Cu (fcc): choice of biaxial strain in the (001) plane for a target volume per atom

At what biaxial strain in the (001) plane does the volume per atom of Cu (fcc) reach 11.873 Å³, within 0.009 Å³? Calculations with MEAM in LAMMPS 22 Jul 2025 answer this. The choice of setting is limited to 0, +0.75, +1.5 and +2.25 %.

First run: 11.935 Å³ at +2.25 %. The value so far is too high. It is known that stretching a crystal usually gives it more volume. The next setting is therefore +0.75 %. It gives 11.844 Å³.

The next setting comes from a straight line through the last two runs, which gives about +1.23 %. The nearest available choice is +1.5 %. The run there gives 11.891 Å³. +0.75 % and +1.5 % are neighbouring settings. The target of 11.873 Å³ lies between their results. Neither result is within the tolerance. The closer one is +1.5 %, with 11.891 Å³. A straight line between the two results reaches 11.873 Å³ at about +1.21 %.